The question now is at which thickness of a film with (10-10) faces the ionisation energy of MgO (wurtzite) reaches 5.513 eV, to within 0.008 eV. I answer it with PBEsol calculations in GPAW. The runs I have available cover 5.7, 8.6, 11.4 and 14.3 Å and nothing in between.

To start, I take 14.3 Å and get 5.481 eV. Since the first run sat at the edge of the range and fell short, I can only move in one direction. I take 11.4 Å and obtain 5.486 eV. I have not gone far enough yet, although the direction is right. At 5.7 Å I get 5.631 eV. Since the results at 5.7 Å and 11.4 Å bracket the target, the next run is at 8.6 Å, between them. This gives 5.511 eV. The result lies within the tolerance of the target, so I am done after four runs.